I search for the biaxial strain in the (001) plane at which the volume per atom of InN (zinc blende) comes to 15.42 Å³, accepting a deviation of 0.01 Å³. Each run is a PBEsol calculation in Quantum ESPRESSO 7.5. I can only carry out calculations at -2.4, -1.6, -0.8 and 0 % and at no other setting.

The first run, at -1.6 %, gives 15.25 Å³.

-0.8 % is the next setting I try, because the value is too low and stretching a crystal usually gives it more volume. It yields 15.34 Å³.

I draw a straight line through the last two results. It meets the target near -0.09 %, so I run at 0 %, the closest setting, and get 15.42 Å³.

With this I have met the target of 15.42 Å³ after three runs.

For reference, here are all the runs described above, in the order they were carried out.

```
strain (%)  volume per atom (Å³)
-1.6                       15.25
-0.8                       15.34
0                          15.42
```